I searched for the share of S replaced by Se at which the band gap of S (P3_121) comes to 1.7 eV, with a tolerance of 0.1 eV, running PBE+D3(BJ) in ABINIT 10.8.3. Keep in mind that I can only compute at 0, 33.3, 66.7 and 100 %.

At 66.7 % the first calculation gives 0.9 eV.

That is too low, and one run doesn't tell me which way to go, so I made a second run at 33.3 %. It gives 1.4 eV.

A straight line through the last two runs reaches the target at about 13 %. The nearest setting I can use is 0 %, which gives 1.8 eV.

Since this is within the tolerance, I ended the search here.

For reference, this is the full list of runs, in the order they were done.

| share replaced (%) | band gap (eV) |
|---|---|
| 66.7 | 0.9 |
| 33.3 | 1.4 |
| 0 | 1.8 |